### On the share of Ti replaced by Si required for a given lattice parameter a in TiO2 (P4_2/mnm)

At which share of Ti replaced by Si does the lattice parameter a of TiO2 (P4_2/mnm) reach 4.49 Å, within 0.02 Å? This was determined by LDA+U calculations in Quantum ESPRESSO. Runs can be carried out at 0, 25, 50, 75 and 100 % and at no other settings.

The search begins at 75 %, where the result is 4.26 Å. The value is too low. To establish which way to move, a further run is made at 50 %, with the result 4.34 Å. Fitting a straight line to the two most recent points suggests about 3 %. The closest setting that can be used is 0 %, where the result is 4.56 Å. A linear estimate from the last two results places the target near 16 %, so the next run is made at 25 %, yielding 4.45 Å. The target of 4.49 Å lies between the results for 0 % and 25 %, which are neighbouring settings, but neither result falls within the tolerance. The closer of the two is 25 %, with 4.45 Å. Linear interpolation between the two results places the target at about 16 %.